The aim is to find the biaxial strain in the (0001) plane at which AlBN2 (R3m) attains a bulk modulus of 209.4 GPa, to within 4.0 GPa. Calculations with PBEsol in Quantum ESPRESSO provide the answer. Only the settings -1.5, 0, +1.5 and +3 % enter the calculations, so the answer must come from among them.

At 0 %, the first calculation yields 255.7 GPa. The value lies above the target. One run alone does not reveal the direction, so we try +1.5 % next and obtain 231.8 GPa. The linear estimate from the last two runs points to about +2.9 %. We run the nearest available setting, +3 %, and obtain 209.2 GPa. The value now falls within the tolerance, which ends the search after three runs.